Among 14 crystals that contain chlorine, the one with a density of 4.608 g/cm³, within 0.100 g/cm³, was sought. The density was calculated for one candidate at a time at the revTPSS level with VASP 6.6.1. The mean atomic mass of each candidate, which is already known, is listed in the following table.

| candidate | mean atomic mass (u) |
|---|---|
| AgCl (rock salt) | 71.7 |
| Cs2WCl6 (Fm-3m) | 73.6 |
| Cs2In2Br3Cl3 (Fmm2) | 84.2 |
| LaCN2Cl (P2_1/m) | 42.9 |
| Li2ClF (P4/mmm) | 17.1 |
| Cs2Tl2Br3Cl3 (Fmm2) | 102.1 |
| CsCdI2Cl (Pmmm) | 106.9 |
| Na2HCl (R-3m) | 20.6 |
| LaBi2ClO4 (P4/mmm) | 82.0 |
| Ca3PCl3 (Pm-3m) | 36.8 |
| Cs2YAgCl6 (Fm-3m) | 67.5 |
| CsMgCl3 (P6_3/mmc) | 52.7 |
| CsPbI2Cl (Pmmm) | 125.9 |
| CuCl (zinc blende) | 49.5 |

Among crystals that contain chlorine, a higher mean atomic mass has been found in earlier results to go mostly with a higher density, and the selection was guided accordingly. The first candidate was Cs2YAgCl6, for which a density of 3.610 g/cm³ was obtained. The result lay below the target. Accordingly, a candidate with a higher mean atomic mass was selected, namely Cs2In2Br3Cl3 (84.2 u), which gave 3.850 g/cm³. A crystal with a higher mean atomic mass was required, since the result was too low. For Cs2Tl2Br3Cl3, with 102.1 u, the calculation yielded 4.444 g/cm³. Fitting a straight line to the last two results pointed to a mean atomic mass of about 107.0 u. Next was CsCdI2Cl, with 106.9 u, the nearest available. Result: 4.672 g/cm³. With this value, the crystal sought was found, and no further candidates were examined.